# Screening of films with (11-20) faces for ionisation energy

The search seeks, among 15 films with (11-20) faces, one with an ionisation energy of 5.3 eV to within 0.1 eV, calculating each candidate in turn with r2SCAN in VASP.

From earlier calculations, the candidates have the following band gaps.

| candidate | crystal structure | film | band gap (eV) |
|---|---|---|---|
| Mg4Se3S(11-20) | P-6m2 | 6.7 Å | 2.932 |
| AlInO3(11-20) | R3m | 6.5 Å | 2.194 |
| Ga2In3As3P2(11-20) | R3m | 4.1 Å | 1.969 |
| ZnHgTeSe(11-20) | P3m1 | 8.5 Å | 1.518 |
| AlIn2P2N(11-20) | P3m1 | 5.8 Å | 0.906 |
| MgBeSe2(11-20) | P3m1 | 5.8 Å | 3.277 |
| Zn2CdSe3(11-20) | P3m1 | 4.1 Å | 2.627 |
| InAlSb2(11-20) | R3m | 9.0 Å | 1.079 |
| Hg5Te2S3(11-20) | R3m | 6.6 Å | 1.294 |
| InBSb2(11-20) | P3m1 | 4.0 Å | 0.903 |
| AlInAs2(11-20) | P3m1 | 12.4 Å | 1.461 |
| MgCd2Te2Se(11-20) | P3m1 | 6.7 Å | 2.246 |
| GaInF6(11-20) | R-3 | 10.3 Å | 4.138 |
| Sc3AlN4(11-20) | R-3m | 6.2 Å | 1.516 |
| AlAs(11-20) | wurtzite | 18.0 Å | 1.881 |

Candidates are selected according to a trend among films with (11-20) faces: earlier results show that a larger band gap mostly goes with a higher ionisation energy. For AlAs(11-20), the first candidate, the ionisation energy comes out as 5.6 eV. To lower the result, ZnHgTeSe(11-20), with a smaller band gap of 1.518 eV, is calculated next: 5.5 eV. The value is too high. AlInAs2(11-20) is calculated next, because its band gap of 1.461 eV is smaller. The result is 5.3 eV. The search ends here, as this crystal fulfils the requirement.